Question for this entry: which of the 9 crystals that contain nitrogen reaches a shear modulus of 40.7 GPa (within 5.0 GPa)? Each candidate gets its own PET-OMAD-S calculation in UPET. From earlier calculations I already have the formation energy of each candidate:

```
candidate   structure  formation energy (eV/atom)
In2PN           P-4m2                        0.03
YAl2In2N5       I-4m2                       -0.80
Y2ScInN4         P4mm                       -1.38
Zr2SiGe3N8         Cm                       -0.63
Al3GaPN3         P3m1                       -0.84
ZrHf2C2N        P-3m1                       -1.37
ZrHf3N4        P4/mmm                       -1.95
GaIn4As3N8       P3m1                        0.28
ScAl3Ga2N6       P3m1                       -1.20
```

From what I have seen before for crystals that contain nitrogen, the shear modulus tends to fall as the formation energy rises. I pick candidates on that basis.

The first candidate is YAl2In2N5, and its shear modulus comes out as 51.3 GPa. Too high. I moved to Zr2SiGe3N8, whose formation energy is higher (-0.63 eV/atom), and got 85.3 GPa. Against the rule of thumb, Zr2SiGe3N8 took the result further from the target, which shows the formation energy is not all that matters. To bring the value down I chose In2PN, whose formation energy of 0.03 eV/atom is higher. Its result is 39.2 GPa. This is within tolerance, so the search ends here after three runs.